Target: mean nearest-neighbour distance of TiVGe2 (Pmm2) equal to 2.589 Å, tolerance 0.003 Å. Variable: share of Ge replaced by Si. Method: PBEsol. Program: GPAW 26.7.0. Runs are available only at the following settings: 0, 25, 50, 75 and 100 %.

The initial calculation at 25 % yields 2.616 Å.

This is above the target. One run does not show in which direction to move, so a second run is made at 75 %. It gives 2.587 Å.

This is within the tolerance, and the search ends.

The exact target value of 2.589 Å lies at about 71.6 %, according to interpolation between runs.